Task: find which of 11 crystals of space group Cm that contain nitrogen has a Young's modulus of 71 GPa, within 10 GPa. The Young's modulus is calculated for one candidate at a time with MACE-MPA-0 in MACE. From earlier calculations, the candidates have the following values of formation energy:

```
candidate    formation energy (eV/atom)
HfTi2Nb3CN5                       −1.31
Al2B3P3N2                         −0.37
SiGeSN2                           −0.52
Zr2Hf3TiN6                        −1.78
Ta2Nb3N5                          −1.09
GaIn4Sb4N                         −0.01
Sc3AlIn3N7                        −0.83
Al2In3As3N2                       −0.30
YSc4AlN6                          −1.70
LuY3Si6N8O6                       −2.19
Zr2HfMoN4                         −1.15
```

For crystals of space group Cm that contain nitrogen, the Young's modulus is mostly lower where the formation energy is higher, according to earlier results. The next candidate is chosen on this basis.

1. First, YSc4AlN6 is calculated. Its Young's modulus is 301 GPa.
2. Too high. A candidate with a higher formation energy is next, SiGeSN2 (−0.52 eV/atom), which gives 131 GPa.
3. Linear estimate: formation energy of about −0.10 eV/atom. Nearest remaining candidate: GaIn4Sb4N (−0.01 eV/atom), giving 50 GPa.
4. From a straight line through the last two runs, the target lies near a formation energy of −0.14 eV/atom. Al2In3As3N2 (−0.30 eV/atom) is nearest among the rest and gives 72 GPa.

This crystal is the match, found after four runs.